This page records a search for the strain along [0001] under uniaxial stress that gives In5Sb4As (R3m) a transverse strain of -0.3 %, within 0.1 %. All runs were made with PBEsol in VASP. The runs are restricted to -3, -1.5, +1.5 and +3 %.

The search is started at -1.5 %, where 0.4 % results. Because a crystal that is stretched in one direction usually shrinks across it, a value that is too high indicates on which side the next setting should lie. The setting +1.5 % was taken and yielded -0.3 %. The result lies close enough to the target, and no further runs are needed. In total, two runs were made.